Calculations with PBE in Quantum ESPRESSO 7.5 show at which strain along [001] under uniaxial stress the volume per atom of AlN (zinc blende) comes to 10.678 Å³, within 0.007 Å³. Only the settings -2, -1, 0, +1 and +2 % are available for runs.

First, a run at 0 %. It gives 10.696 Å³. A value that is too high calls for a change of setting. Since stretching a crystal usually gives it more volume, the change went toward -1 %. This gave 10.663 Å³. The search stops here with no match. The results for -1 % and 0 % enclose the target of 10.678 Å³, but neither is close enough. Of the two, -1 % is closer, with 10.663 Å³. A linear estimate puts the target at about -0.5 %.